## Si3Ge3N8 (P-6): reaching a set in-plane stress by adjusting biaxial strain in the (0001) plane

My target is an in-plane stress of −7.2 GPa for Si3Ge3N8 (P-6), with a tolerance of 0.7 GPa. I vary the biaxial strain in the (0001) plane and calculate each setting with PET-OMat-S+D3(BJ) in UPET. For this question I am limited to the settings -1.5, -0.75, +0.75 and +1.5 %, and I cannot place runs between them.

I started at −0.75 %, which gives −3.4 GPa.

The value so far was too high. Since more stretching needs more tensile stress, I moved to −1.5 %, on the side this points to, and obtained −6.9 GPa. This result lies within the tolerance, and I ended the search at this point.